This search concerns TaPb2AsO6 (Amm2): which strain along [001] under uniaxial stress gives a density of 8.633 g/cm³, within 0.010 g/cm³? Each run is a PBEsol calculation in VASP 6.6.1. The settings available for the runs are -2, -1, 0, +1 and +2 %, and no others.

The search opens with a run at 0 %, which gives 8.730 g/cm³. The value so far is too high. Since stretching a crystal usually lowers its density, we move to +2 %, which gives 8.596 g/cm³. A linear estimate based on the last two runs gives +1.4 %. Next is +1 %, the closest available setting, with a result of 8.664 g/cm³. We end the search without a match. The neighbouring settings +1 % and +2 % bracket the target of 8.633 g/cm³, yet both miss the tolerance. +1 % comes closest, giving 8.664 g/cm³, and a linear estimate puts the target at about +1.5 %.

For reference, here are all the runs from this search, in the order they were carried out:

| strain (%) | density (g/cm³) |
|---|---|
| 0 | 8.730 |
| 2 | 8.596 |
| 1 | 8.664 |